Tuning the volume per atom of Si15Ge (Amm2) by biaxial strain in the (010) plane

The target is a volume per atom of 20.413 Å³ for Si15Ge (Amm2), with a tolerance of 0.020 Å³. We vary the biaxial strain in the (010) plane and compute each setting with r2SCAN in VASP. The setup permits runs at 0, +0.5, +1 and +1.5 %. No intermediate or further settings enter the calculation.

We begin with a run at +1.5 %. It gives 20.736 Å³. So far the value is too high. We know that stretching a crystal usually gives it more volume. The next run therefore uses +0.5 % and returns 20.416 Å³. At +0.5 % the value is 20.416 Å³, close enough to 20.413 Å³. The search takes two runs.